### Determination of the biaxial strain in its plane at which AuCl (single layer) attains a target minimum direct gap

For AuCl (single layer), the biaxial strain in its plane giving a minimum direct gap of 2.187 eV, with a tolerance of 0.004 eV, was searched for. The calculations were carried out at the WC level using FLEUR MaX-R8.1. The geometries used were obtained from a preceding relaxation with PBE. For this search, computations are limited to the settings -1, -0.5, 0, +0.5 and +1 %.

A first calculation was made at +1 %, yielding 2.257 eV. A value above the target was obtained in the first run, which used a setting at one end of the range. The search is therefore continued on the one remaining side, with +0.5 %. The result is 2.237 eV. The previous change proved too small. Proceeding in the same direction, a run at 0 % was carried out and yielded 2.216 eV. The last two results, joined by a straight line, place the target at about −0.69 %. At −0.5 %, the nearest setting available, 2.196 eV was obtained. Although the change was in the right direction, it was insufficient. A run at −1 %, further on, yielded 2.176 eV. The search is ended without a suitable setting. For the neighbouring settings −1 % and −0.5 %, results on either side of 2.187 eV were obtained, and neither lies within the tolerance. The nearest result, 2.196 eV, was given by −0.5 %. Linear interpolation between the two places the target at about −0.73 %.